I want to find, among 11 crystals that contain tantalum, one with a density of states near the Fermi level of 0.44 states/eV per atom, within 0.04 states/eV per atom. I compute the candidates one after another with PBE in FLEUR MaX-R8.1. For every candidate I already have the mean atomic mass:

```
candidate  structure  mean atomic mass (u)
TiTaN2          Imm2                 64.21
Ta2VSi6         Fmmm                 64.59
Ta2NbC3         Immm                 81.81
TaCdSb2         P3m1                134.22
TaAl          P4/mmm                103.97
Ta3NbWMo3       Cmm2                138.43
TaO2          rutile                 70.98
Ta3NbAl4      I4/mmm                 92.96
TaN          WC type                 97.48
Ta3V            Cmmm                148.45
Ta6AlSi         Pm-3                142.60
```

I guide the choice by a trend seen in earlier results for crystals that contain tantalum: those with a higher mean atomic mass mostly have a higher density of states near the Fermi level.

1. For the first candidate, Ta2NbC3, the result is 0.32 states/eV per atom.
2. The last value is too low. I continue with Ta3NbAl4, whose mean atomic mass of 92.96 u is higher, and get 0.41 states/eV per atom.

With this crystal the target is met, and I end the search after two runs.